Calculations with PET-OMat-S in UPET were used to determine the share of S replaced by Se at which SnS2 (Fd-3m) attains a volume per atom of 24.55 Å³, within 0.20 Å³. Only the settings 0, 12.5, 50, 87.5 and 100 % are accessible in the present set of runs.

The first run, at 0 %, gives 24.23 Å³. 50 % was tried next, because the first run, made at the end of the range of settings, gave a value that was too low and left candidates on one side only. It gave 26.04 Å³. At 12.5 %, the setting closest to the linear estimate of 9 %, the result is 24.67 Å³. No further settings were tried, as this value falls within the tolerance. The search thus required three runs.

A full record of the runs, kept in the order of execution, is given in the table below.

```
share replaced (%)  volume per atom (Å³)
0                                  24.23
50                                 26.04
12.5                               24.67
```